Setting the transverse strain of B2PN (Cm) by adjusting the strain along [010] under uniaxial stress

We look for the strain along [010] under uniaxial stress that brings the transverse strain of B2PN (Cm) to 0.42 %, allowing a deviation of 0.04 %. Each run uses PET-OMat-S+D3(BJ) in UPET. Calculations can only be carried out at the following settings: -1.5, -0.75, +0.75 and +1.5 %.

The first run, at +0.75 %, gives -0.21 %. It is known that a crystal that is stretched in one direction usually shrinks across it. Since the value so far is too low, this points the search toward -1.5 %, and that setting gives 0.40 %. That result is close enough to 0.42 %, and the search stops after two runs.